Which of 10 films that contain hafnium has a minimum direct gap of 3.022 eV, within 0.100 eV? The minimum direct gap is calculated with PBE in CP2K, one candidate at a time. From earlier calculations, the mean nearest-neighbour distance is available for every candidate. These values are tabulated below.

| candidate | crystal structure | film | mean nearest-neighbour distance (Å) |
|---|---|---|---|
| HfC(110) | zinc blende | 14.3 Å | 2.138 |
| ZrHfTi2O8(100) | Imm2 | 10.1 Å | 1.921 |
| HfSnS4(110) | Imma | 5.2 Å | 2.423 |
| BaHfS3(11-20) | P3m1 | 8.9 Å | 2.563 |
| HfO2(100) | I4_1/amd | 7.9 Å | 1.979 |
| HfGeO4(001) | I4_1/a | 7.8 Å | 1.852 |
| ZrHfO4(001) | P2_1/c | 5.4 Å | 1.964 |
| HfSnO4(100) | Cmmm | 13.4 Å | 2.036 |
| CaHfTeO2(100) | I4mm | 3.8 Å | 2.210 |
| HfTiO4(100) | C2 | 9.7 Å | 1.888 |

Earlier results for films that contain hafnium show that those with a larger mean nearest-neighbour distance mostly have a smaller minimum direct gap. This trend, which holds for films that contain hafnium, was used to guide the choice.

The search begins with HfSnS4(110), which gives 1.067 eV.

Since the result is too low, HfSnO4(100) follows, its mean nearest-neighbour distance being smaller at 2.036 Å. It gives 1.281 eV.

This is too low, so a crystal with a smaller mean nearest-neighbour distance is taken next: HfTiO4(100), with 1.888 Å. It gives 3.022 eV.

This crystal is the one sought, and the search ends here.